## Screening crystals of three elements for a target volume per atom

Among 9 crystals of three elements, a crystal with a volume per atom of 10.55 Å³, within 0.80 Å³, is sought. The candidates are calculated individually with PBE in VASP. The candidates and their mean atomic mass, which is already known, are given below.

| candidate | mean atomic mass (u) |
|---|---|
| NbCrP (Pnma) | 58.63 |
| Sr2I2O (Ibam) | 89.01 |
| InAgSe2 (I-42d) | 95.16 |
| AlCo2Ni (Pmmm) | 50.89 |
| LaCo9Si4 (I4/mcm) | 55.83 |
| ZnSiN2 (P-6m2) | 30.37 |
| Zr2HfO6 (Immm) | 50.77 |
| Mg6Te5S (Cm) | 67.99 |
| Zn4Te3S (P-43m) | 84.55 |

Previous calculations on crystals of three elements show that a larger volume per atom is mostly found together with a higher mean atomic mass. The next candidate is chosen with this in mind.

AlCo2Ni is calculated first. Its volume per atom is 11.41 Å³. Being too high, the last result points to a lower mean atomic mass. Zr2HfO6, with 50.77 u, is calculated next and gives 11.07 Å³. With this result inside the tolerance, the crystal is identified and the search stops.